We want the mean nearest-neighbour distance of ZnCdO2 (Cm) to be 2.0419 Å, within 0.0010 Å, and vary the biaxial strain in the (001) plane to get there. The calculations use PBE in VASP. The calculations are limited to -4.5, -3, -1.5 and 0 %, and no other settings are possible.

Run 1 is at 0 %. It gives 2.0550 Å. Current value: too high. Because stretching a crystal usually moves its atoms apart, the search moves toward -3 %. Result: 2.0416 Å.

The result falls within the tolerance. No further runs are needed. Between the runs, an interpolation puts the exact value of 2.0419 Å at about -2.93 %.